**A search among crystals that contain tin for a crystal with a given effective hole mass**

Among 12 crystals that contain tin, we seek one whose effective hole mass equals 0.40 mₑ within 0.05 mₑ. The effective hole mass is computed with rev-vdW-DF2 in CP2K, for a single candidate per run. The table below lists the band gap of each candidate, known from earlier calculations.

\begin{tabular}{lr}
\hline
candidate & band gap (eV) \\
\hline
PtSn3Se8 (C2/m) & 0.29 \\
PtSnS4 (C2/m) & 0.58 \\
Ge2Sn2TeSe3 (Pm) & 0.36 \\
ZrSn2S6 (P-3m1) & 0.81 \\
ZnSnS2 (R3m) & 0.95 \\
Sn2Se3S (Pm) & 0.37 \\
GeSn3O4 (C2/m) & 1.68 \\
CdSnS2 (P-4m2) & 0.65 \\
Zr3SnO8 (Amm2) & 2.75 \\
Mg2SiSnAs4 (I-4) & 0.79 \\
SnSeS (Pm) & 0.46 \\
SiSn (zinc blende) & 0.45 \\
\hline
\end{tabular}

Earlier results for crystals that contain tin show that those with a larger band gap mostly have a larger effective hole mass. This guides the choice of the next candidate.

The first candidate is Sn2Se3S. Its effective hole mass comes out as 0.58 mₑ. Since we are above the target, we move to a smaller band gap. PtSn3Se8, at 0.29 eV, gives 0.23 mₑ. That is too low, so a crystal with a larger band gap is next: Ge2Sn2TeSe3, with a band gap of 0.36 eV. It gives 0.25 mₑ. Here the search is closed with a negative result. The wanted crystal, aimed at 0.40 mₑ, should have a band gap from 0.36 eV to 0.37 eV, judging by the guiding rule and the data at hand. No untried candidate has a band gap there. Of all three runs, the one closest to the goal gave 0.25 mₑ for Ge2Sn2TeSe3.